The aim is to find the strain along [001] under uniaxial stress at which GaBiO3 (C2/m) attains a volume per atom of 13.746 Å³ (tolerance 0.010 Å³). Calculations with PBE+D4 in CP2K 2026.2 are used to answer this. Calculations are available only at the following settings: -0.8, 0, +0.8 and +1.6 %.

Starting at 0 %, the value obtained is 13.598 Å³. At this stage the result is too low. It is known that stretching a crystal usually gives it more volume. The search therefore moves to +0.8 %, where the value is 13.678 Å³. On a linear estimate from the last two runs, about +1.48 % is required. The run at +1.6 %, closest to this, gives 13.746 Å³. With this result inside the tolerance, the search stops.